Selecting from films with (010) faces that contain silicon by ionisation energy

Calculations with PBEsol in Quantum ESPRESSO 7.5, done for one candidate at a time, are used to find which of 11 films with (010) faces that contain silicon has an ionisation energy of 3.03 eV, within 0.20 eV.

From earlier calculations, the band gap of every candidate is already known, as listed below.

| candidate | crystal structure | film | band gap (eV) |
|---|---|---|---|
| Si3GeH(010) | – | 13 Å, H-capped, H at the surface | 0.5 |
| Si3GeO8(010) | Immm | 9.0 Å | 3.0 |
| SiGe(010) | Imm2 | 6.5 Å, H-capped | 0.7 |
| Si3GeSn2(010) | Imm2 | 8.3 Å, H-capped | 0.6 |
| SiGeSn(010) | Cm | 8.3 Å, H-capped | 1.1 |
| Si2Ge(010) | Imma | 5.8 Å, H-capped | 1.3 |
| SrCaSi(010) | Pnma | 9.8 Å | 0.3 |
| LaSi(010) | Pnma | 4.0 Å | 0.2 |
| SiGeN2O(010) | Cc | 8.5 Å | 2.4 |
| Sr2Si(010) | Pnma | 10.2 Å | 0.2 |
| Si3Sn(010) | Fmm2 | 19.2 Å, H-capped | 0.3 |

Guiding the choice is a trend seen in earlier results for films with (010) faces that contain silicon: a larger band gap mostly goes with a higher ionisation energy.

1. The search begins with Si3GeH(010), which gives 4.40 eV.
2. Since the result is too high, the next candidate has a smaller band gap. LaSi(010), with 0.2 eV, gives 2.65 eV.
3. For SrCaSi(010), chosen for its larger band gap of 0.3 eV after a result that was too low, the calculation gives 2.91 eV.

This is the crystal that was looked for, and the search ends here.